The question was which of 14 crystals of two elements comes to a Drude plasma energy of 8.0 eV, within 0.2 eV. I calculated the Drude plasma energy one candidate at a time with SCAN in VASP 6.6.1.

Each candidate's volume per atom was already available from earlier calculations, and the table below lists them.

| candidate | volume per atom (Å³) |
|---|---|
| TaNb (CsCl type) | 17.673 |
| PtRu (P4/mmm) | 13.887 |
| AlIr (CsCl type) | 12.988 |
| HfC (rock salt) | 12.281 |
| TiC (rock salt) | 10.101 |
| AgPb (P4/mmm) | 23.408 |
| ReW (CsCl type) | 15.053 |
| PdPt (P4/mmm) | 14.713 |
| AuIr (CsCl type) | 15.299 |
| NbC (rock salt) | 11.195 |
| ZrC (rock salt) | 13.029 |
| FeRu (WC type) | 11.562 |
| VCr (CsCl type) | 11.977 |
| AlNi (CsCl type) | 11.643 |

For crystals of two elements, earlier results show the volume per atom and Drude plasma energy mostly rise together: where the volume per atom is larger, the Drude plasma energy is mostly higher as well. That guided the choice.

To begin with I took TiC, which gave 3.8 eV. That is too low, so next I took a crystal with a larger volume per atom: TaNb, whose volume per atom is 17.673 Å³. It gave 9.2 eV. A linear estimate from the last two results gives a volume per atom of roughly 15.990 Å³, so I took AuIr, the nearest of those left at 15.299 Å³, and got 7.9 eV. That matches 8.0 eV, so this crystal is the one the search was after.